Calculations with LDA in FLEUR are used to answer one question: at which pressure does S (R-3) reach a band gap of 1.90 eV, within 0.01 eV? These results rest on structures relaxed with HSE06+D3, which is another method than the one used here. Only a fixed set of settings can be run: 0, 0.5, 1 and 2 GPa.

Our first run is at 0 GPa. It yields 2.08 eV. The first setting tried was the outermost one available. The value it produced was too high. Only one direction is left open. The next run uses 0.5 GPa and returns 1.98 eV. A straight line through the last two runs reaches the target at about 0.90 GPa. The nearest available setting is 1 GPa, which gives 1.90 eV. The result lies within the tolerance, so no further runs are needed.

The following table sums up the runs. They are listed in the same order as they were performed.

```
pressure (GPa),band gap (eV)
0,2.08
0.5,1.98
1,1.90
```